Finding a wanted Young's modulus among crystals that contain silicon

Which of 8 crystals that contain silicon has a Young's modulus of 111 GPa, within 5 GPa? To answer this, the Young's modulus is computed with SevenNet-l3i5, using SevenNet 0.13.0, for one candidate at a time.

The table below lists the volume per atom of each candidate, taken from earlier calculations.

| candidate | volume per atom (Å³) |
|---|---|
| Hf2SiGeO8 (C222) | 12.043 |
| BaSc4Si3 (P4/mmm) | 24.217 |
| TiTaMoSi6 (P2) | 14.139 |
| Si2Te3S (C2) | 32.764 |
| CsAlSiO4 (P6_3) | 16.605 |
| Ti2TaVSi8 (C222) | 13.890 |
| ZrHfTi2Si4 (Pm) | 16.373 |
| HfTiSiC (R3m) | 14.346 |

For crystals that contain silicon, earlier results show a general trend: where the volume per atom is larger, the Young's modulus is mostly lower. This trend guides the choice. The calculation for Ti2TaVSi8, the first candidate, gives 179 GPa. Because the last result is too high, the search moves to a crystal with a larger volume per atom, namely BaSc4Si3 (24.217 Å³). The result is 70 GPa. This is too low, so the next candidate should have a smaller volume per atom: CsAlSiO4, with 16.605 Å³. It gives 108 GPa. That result is within the tolerance, so this is the crystal that was sought.